## A crystal with a set band gap, chosen from crystals of space group P3m1

One candidate at a time, HSE06 calculations in VASP give the band gap of 12 crystals of space group P3m1, with the aim of reaching 1.4 eV within 0.1 eV. All structures used here had first been relaxed with PBEsol.

Each candidate's mean atomic mass is known beforehand and is shown in the following table.

| candidate | mean atomic mass (u) |
|---|---|
| ScAl4BN6 | 20.6 |
| LuCuIN | 94.9 |
| YScN2 | 40.5 |
| Zn2Pb2Te2SeS | 113.9 |
| MgCd3Te2Se2 | 96.8 |
| ZnHgO2 | 74.5 |
| AlCuTe2 | 86.4 |
| ScCuS2 | 43.2 |
| Hg4TeS3 | 128.3 |
| CsTiTlBr6 | 96.1 |
| Ga3AsP2 | 57.7 |
| Si3SnC4 | 31.4 |

Since earlier results for crystals of space group P3m1 show that those with a higher mean atomic mass mostly have a smaller band gap, the mean atomic mass of each candidate offered a guide to where its band gap would lie.

1. The first result is that of YScN2: 2.3 eV.
2. This is too high, so a crystal with a higher mean atomic mass is next: ZnHgO2, whose mean atomic mass is 74.5 u. It gives 0.4 eV.
3. According to a straight line through the last two results, a mean atomic mass of about 56.6 u should meet the target. The closest of the remaining crystals is Ga3AsP2, with 57.7 u, which gives 2.1 eV.

For reference, the mean atomic mass sought lies in the interval from 57.7 u to 74.5 u, as follows from the results so far and the rule used to choose candidates. The untried candidates all lie outside this interval. The search therefore closes without a match, and the closest computed value is 2.1 eV, for Ga3AsP2.